We searched for the biaxial strain in the (100) plane that brought the Fermi velocity of MnCoNiPd (Pmm2) to 2.91 ×10⁵ m/s, within 0.01 ×10⁵ m/s, using PBEsol calculations in the unnamed code. Calculations were possible only at 0, +0.75, +1.5 and +2.25 %, so the search was restricted to these settings.

Starting at 0 %, the calculation returned 2.69 ×10⁵ m/s. The opening run sat at one end of the range of settings, and its result was too low. That left settings on one side only, and the run at +1.5 % that followed gave 2.85 ×10⁵ m/s. The last two runs, joined by a straight line, pointed to about +2.06 %. The next run was therefore made at +2.25 %, the nearest available setting, and gave 2.91 ×10⁵ m/s. This met the requirement, and no further runs were made.